**Finding a crystal with a chosen Debye temperature among crystals of two elements**

There are 12 crystals of two elements to choose from. We want one whose Debye temperature is 337.8 K, within 10.0 K, and we calculate one candidate at a time with SevenNet-0 in SevenNet 0.13.0. The mean atomic mass is already known for every candidate. It is listed below.

```
candidate	structure	mean atomic mass (u)
GeO2	rutile	34.88
TiAu8	I4/mmm	180.40
Co4Ni	Immm	58.89
LuIr	CsCl type	183.59
TiMo	CsCl type	71.91
InAg3	Cu3Au type	109.61
Si7Ge	P-4m2	33.65
Zr3Ga	Cu3Au type	85.85
Ni3Cu	Cu3Au type	59.91
NiPt	P4/mmm	126.89
ScTe	NiAs type	86.28
Mn3W	Fm-3m	87.16
```

We can make use of earlier results for crystals of two elements. In those, the mean atomic mass and the Debye temperature mostly move in opposite directions, so a higher mean atomic mass points to a lower Debye temperature.

We begin with Mn3W. Its Debye temperature comes out as 245.3 K. The result falls short of the target. So we look for a lower mean atomic mass and take Co4Ni, with 58.89 u. Its result is 401.1 K. A straight line through the last two results puts the target at a mean atomic mass of about 70.38 u. Of the crystals left, TiMo comes nearest, with 71.91 u. It gives 290.1 K. Drawing a straight line through the last two results, we expect the target near a mean atomic mass of 66.31 u. The closest remaining candidate is Ni3Cu at 59.91 u, and it gives 396.9 K. No crystal turned up this time. Taken together, the results and the search rule point to a mean atomic mass between 59.91 u and 71.91 u. Yet every candidate still untried lies outside that interval. So the search closes here, and the best result remains that of TiMo, with 290.1 K.